The question here is at which share of In replaced by Al the volume per atom of In2AsP (P-4m2) reaches 24.5 Å³, within 0.3 Å³. We answer it with PBEsol calculations in VASP 6.6.1. The list of possible settings is short: 0, 25, 50, 75 and 100 %. Nothing outside that list can be run.

First we try 50 %. The result is 24.0 Å³. The value is below the target, and one point doesn't show us the direction. A second run at 75 % gives 22.8 Å³. That step went the wrong way, so we go to the other side, to 0 %. It gives 26.8 Å³. The target lies between the results at 0 % and 50 %, so we try 25 %, which sits between them. It gives 25.3 Å³. We end up with 25 % and 50 %, two neighbouring settings whose results bracket 24.5 Å³ without either falling within the tolerance. The closer one is 50 %, at 24.0 Å³. A straight line between them crosses the target at about 40 %.